A search over crystals of space group Cmcm for a given maximum zone-centre phonon frequency without LO shift

We want to find, among 13 crystals of space group Cmcm, one with a maximum zone-centre phonon frequency without LO shift of 349 cm⁻¹, give or take 40 cm⁻¹. I calculate the maximum zone-centre phonon frequency without LO shift with r2SCAN in the unnamed plane-wave code for one candidate after the other.

We already know the mean atomic mass of all the candidates. They are listed here:

```
candidate,mean atomic mass (u)
Zr3N2O3,43.7
BaMgSO,52.4
K2CrO4,27.7
RbBF4,28.7
YbSi,100.6
C,12.0
TiSi2,34.7
BaCaSO,56.4
VGa,60.3
LaAu,167.9
Au2GeP2,105.7
CaSO4,22.7
InI,120.9
```

For crystals of space group Cmcm, earlier results suggest that the mean atomic mass and the maximum zone-centre phonon frequency without LO shift mostly move in opposite directions: a higher mean atomic mass tends to mean a lower maximum zone-centre phonon frequency without LO shift. I chose the candidates with this in mind. The first candidate was BaMgSO, with a maximum zone-centre phonon frequency without LO shift of 671 cm⁻¹. The value is too high, so the next choice was YbSi, whose mean atomic mass is higher at 100.6 u. It came out at 369 cm⁻¹. Since that is close enough to 349 cm⁻¹, this crystal is the one the search was meant to find, and the search ends after two runs.